# Search over share of Se replaced by S for a target density of ThSeO (P4/nmm)

Target: a density of 9.517 g/cm³ for ThSeO (P4/nmm), within 0.040 g/cm³. Parameter: share of Se replaced by S. Method: PBEsol in the unnamed plane-wave code. Runs are limited to 0, 25, 50, 75 and 100 %.

The search starts at 50 %, with a result of 9.348 g/cm³. The result falls short of the target. A second run at 0 %, needed to establish the direction, yields 9.730 g/cm³.

A straight line through the last two points meets the target at about 28 %, so the next run is at 25 %, the nearest available setting. It gives 9.539 g/cm³. The deviation from the target is within the tolerance, which ends the search.